The mean nearest-neighbour distance of Co2PdPtSi2 (P-4m2) should come to 2.3295 Å, within 0.0009 Å. The question is which strain along [001] under uniaxial stress achieves this, and PET-OMAD-S calculations in UPET settle it. The calculations could be run only at 0, +1.5, +3 and +4.5 %.

A first run at 0 % returns 2.3189 Å. The value stands too low at this point. Because stretching a crystal usually moves its atoms apart, the right move is clear. The search goes to +3 %. There it finds 2.3299 Å. That is within the tolerance, so the search ends here. Between the runs, an interpolation puts exactly 2.3295 Å at about +2.89 %.